The aim is to find, among 9 films that contain magnesium, one with a work function of 4.05 eV within 0.06 eV. Candidates are calculated one by one using PBEsol in VASP. The mean nearest-neighbour distance of each candidate is known from earlier calculations and is listed below.

```
candidate        crystal structure                     film  mean nearest-neighbour distance (Å)
MgCuO2(100)                 Pmn2_1                    9.9 Å                                1.905
MgIn2Pd3(110)                    –  14 Å, Mg at the surface                                2.755
Mg3Ru2(001)                 P4_132                    6.9 Å                                2.601
LaCeMg2(110)               Heusler                    5.4 Å                                3.168
MgAlPt2(001)                  P2_1                   10.0 Å                                2.552
MgAl(10-10)                   R-3m                   14.0 Å                                2.879
MgZn3O4(010)                  Amm2                    3.9 Å                                1.905
Mg9In6Sn5(0001)                  –  13 Å, In at the surface                                3.070
LaMg3(110)                   Fm-3m                    5.3 Å                                3.199
```

Among films that contain magnesium, a larger mean nearest-neighbour distance has mostly gone with a smaller work function in earlier results. The search uses this to decide which candidate to try.

The search starts with MgCuO2(100). Its work function comes out at 5.00 eV.

As the value exceeds the target, a crystal with a larger mean nearest-neighbour distance is chosen next. This is Mg3Ru2(001), at 2.601 Å, and the result is 3.91 eV.

A straight line through the last two results puts the target at a mean nearest-neighbour distance of about 2.512 Å. Of the remaining candidates, MgAlPt2(001) comes closest (2.552 Å), and it gives 4.02 eV.

The value is close enough to 4.05 eV, so this is the crystal required.